The target is a density of 4.71 g/cm³ for Ti8C5 (R-3m), within 0.01 g/cm³. The setting to vary is biaxial strain in the (0001) plane. Each run uses PBE in VASP 6.6.1. The settings at which a calculation may be performed are restricted to -2.25, -1.5, -0.75 and 0 %.

The first result is 4.55 g/cm³. It comes from the run at 0 %. So far the result was too low. It is known that stretching a crystal usually lowers its density. That pointed to -0.75 % as the next setting. The run gave 4.60 g/cm³.

A straight line through the last two runs reaches the target at about -2.40 %. The nearest available setting is -2.25 %. It gives 4.71 g/cm³. This is within the tolerance. The search ends here.